Sought is the thickness of a hydrogen-capped film with (110) faces at which SiGe2Sn (I-42d) has an ionisation energy of 4.775 eV (within 0.030 eV). Calculations with HSE06@PBE in GPAW are used for this. The crystal structures had been relaxed with PBEsol before these calculations. The runs are restricted to 4.1, 6.2, 8.2 and 10.3 Å.

First, 4.1 Å is tried. This gives 5.304 eV. Too high a value was returned by the first run, made at an extreme setting. This left settings on a single side, of which 8.2 Å was taken next. It gave 4.856 eV.

Since the last step was in the right direction but too small, 10.3 Å is calculated next, yielding 4.776 eV. With 4.776 eV at 10.3 Å, the target is reached. The search took three runs.